The question is at which share of Se replaced by Te the ionisation energy of Sb2Se3 (single layer) comes to 5.03 eV to within 0.02 eV. It is answered by calculations with PBEsol in GPAW 26.7.0. The available settings are limited to 0, 33.3, 66.7 and 100 %, and each run uses one of these.

Starting at 66.7 %, the calculation yields 4.98 eV.

This is too low. As the direction is not yet known, a second run is made at 33.3 %, giving 5.03 eV. This meets the target of 5.03 eV within the tolerance, and the search stops here.